Screening films that contain tungsten by ionisation energy

We searched 9 films that contain tungsten for an ionisation energy of 4.813 eV (tolerance 0.100 eV), calculating one candidate after another with PBE in the unnamed code. From earlier calculations, the candidates have the following mean nearest-neighbour distances:

```
candidate,crystal structure,film,mean nearest-neighbour distance (Å)
WO3(11-20),P6/mmm,8.7 Å,1.92
WSi3C4(11-20),P3m1,6.2 Å,1.84
Sr2NiWO6(100),I4/m,11.2 Å,2.00
HfWO4(100),P-1,10.0 Å,2.02
MgWO4(010),P2/c,5.8 Å,1.85
In2WO6(001),P4_2/mnm,14.5 Å,1.98
WMoN2(11-20),P3m1,5.9 Å,1.97
WPbO4(001),I4_1/a,9.2 Å,1.93
TiWO5(100),Pmn2_1,9.5 Å,1.79
```

For films that contain tungsten, earlier results show that a larger mean nearest-neighbour distance mostly goes with a lower ionisation energy. The choice of candidate follows this.

1. We began with HfWO4(100), which gives 3.511 eV.
2. Too low. A smaller mean nearest-neighbour distance should help, so WPbO4(001) (1.93 Å) comes next, giving 7.256 eV.
3. The result is above the target, so we moved to In2WO6(001), whose mean nearest-neighbour distance is larger at 1.98 Å. It gives 4.786 eV.

This is the crystal sought, so the search ends here.